Sought here is the strain along [001] under uniaxial stress at which HfTiO4 (Pc) attains a transverse strain of 0.397 %, within 0.040 %, as calculated with r2SCAN in VASP 6.6.1. Only the following settings are available for the runs: -1.5, -0.75, +0.75 and +1.5 %.

Starting at +0.75 %, the calculation yields -0.190 %. So far the value is too low. Since a crystal that is stretched in one direction usually shrinks across it, the next setting lies on the side that corrects this, and -1.5 % gives 0.411 %.

That is close enough to 0.397 %, so the search stops after two runs. Between the runs, interpolation gives about -1.448 % for exactly 0.397 %.